What biaxial strain in the plane normal to [110] brings the pressure of Sn (diamond) to -1.6 GPa? We accept anything within 0.4 GPa and find it with r2SCAN calculations in the unnamed plane-wave code. The settings we can run are -4.41, -2.05, +0.2, +0.92, +1.04 and +4.93 %, and those are the only ones available to us.

The first run is at +1.04 %, and it gives -0.6 GPa. The value so far is too high. We know that stretching a crystal lowers the pressure in it, so the next setting should be on the side this points to. That is +4.93 %, and it gives -2.5 GPa. No setting hits the target here. The neighbours +1.04 % and +4.93 % bracket -1.6 GPa, yet both miss by more than the tolerance. The nearest result comes from +4.93 %, at -2.5 GPa, and a straight line between the two puts the crossing near +3.09 %.